Finding the strain along [001] under uniaxial stress that gives Sr3Zr2HfO9 (P4/mmm) the wanted density

Here we search for the strain along [001] under uniaxial stress that gives Sr3Zr2HfO9 (P4/mmm) a density of 5.93 g/cm³, within 0.01 g/cm³. Each run is a calculation with revTPSS in VASP 6.6.1. For this question, the runs are limited to -1, 0, +1 and +2 %. Other settings cannot be computed here.

The first run, at 0 %, gives 5.96 g/cm³. Our result is too high, so we need to move the setting. We know that stretching a crystal usually lowers its density. That points us to +2 %, which gives 5.89 g/cm³. A linear estimate based on the last two runs points to about +0.9 %. At +1 %, the nearest available setting, the result is 5.93 g/cm³. Good, that lies within the tolerance of the target value. The search ends here.